For Li3Al2 (R-3m), the task is to find the biaxial strain in the (0001) plane at which the volume per atom comes to 16.55 Å³, give or take 0.06 Å³. The runs were done with PBEsol in GPAW. Since the calculations can only be done at 0, +1, +2 and +3 %, the question really comes down to which of these settings gets closest.

A first run at +3 % gives 17.02 Å³. The current result is too high, and stretching a crystal usually gives it more volume. Putting those two together, the next setting to try was +1 %. It gave 16.38 Å³. The last two points, joined by a straight line, hit the target at about +1.5 %. The nearest setting to that is +2 %, which comes out at 16.69 Å³. The search ends without a match. The target of 16.55 Å³ falls between the results for the neighbouring settings +1 % and +2 %, and both miss it by more than the tolerance. +2 % comes closest, with 16.69 Å³. Interpolating linearly, the target would be reached at roughly +1.5 %.